This search asks which biaxial strain in the (0001) plane gives Li4NCl (R-3m) a mean nearest-neighbour distance of 2.0863 Å, with a tolerance of 0.0007 Å. The answer comes from a series of calculations with PET-OMat-S in UPET. Only -1, -0.5, 0, +0.5 and +1 % are available as settings for the runs, and any answer must be chosen from among them.

Our first calculation, at 0 %, yields 2.0842 Å. Since the result so far is too low and since stretching a crystal usually moves its atoms apart, the sensible next step is +0.5 %. Running it gives 2.0878 Å. No setting hits the target 2.0863 Å within the tolerance. It lies between the results for 0 % and +0.5 %, two neighbouring settings, and +0.5 % is the nearer of them, with 2.0878 Å. A straight line between those two results would meet the target at about +0.29 %.